Selecting a crystal with a target band gap from crystals of space group Pm

From 12 crystals of space group Pm, a crystal with a band gap of 3.7 eV, within 0.1 eV, was sought. Each candidate was calculated individually with HSE06@PBE in GPAW. Structural relaxation had been carried out beforehand with rev-vdW-DF2, and those structures were used without change.

Known values of the mean atomic mass for all candidates were as follows.

| candidate | mean atomic mass (u) |
|---|---|
| Mo4Se5S3 | 73 |
| Ge7SnSe5S3 | 70 |
| HfPtSe3S | 107 |
| Sn8Te2Se5S | 102 |
| WSiAs2O8 | 41 |
| Pb8Te2Se3S3 | 140 |
| Ge8Te2Se3S3 | 73 |
| AlB3N4 | 14 |
| Ge5Sn3TeSe7 | 87 |
| W2Mo2Te7Se | 128 |
| Pb4Te2SeS | 149 |
| Sn8Te2Se3S3 | 96 |

The choice was guided by earlier results for crystals of space group Pm, in which a higher mean atomic mass mostly went with a smaller band gap.

The initial candidate, Sn8Te2Se3S3, gave a band gap of 0.7 eV. As the last result was too low, the search moved to a lower mean atomic mass and took AlB3N4 (14 u), giving 4.3 eV. Fitting a straight line to the last two points gave a mean atomic mass of roughly 28 u for the target. The candidate nearest to this, WSiAs2O8 (41 u), gave 3.7 eV. This value agreed with the target of 3.7 eV within the tolerance, and the crystal was taken as the one sought.